Using MACE-MPA-0 in MACE 0.3.16, we search for the biaxial strain in the (100) plane at which the density of SrCaRu2O6 (I-42m) equals 5.74 g/cm³, give or take 0.01 g/cm³. Calculations are available only at -1.5, 0, +1.5 and +3 %, so the answer has to be one of these settings.

The search opens with a run at 0 %, which gives 5.80 g/cm³. At present the result is too high. We know that stretching a crystal usually lowers its density, and this points towards +3 %. That setting gives 5.68 g/cm³. From a straight line through the two latest points, the target should lie at roughly +1.5 %. A run at +1.5 %, the nearest setting to this, yields 5.74 g/cm³. The result is therefore acceptable and no further runs are needed.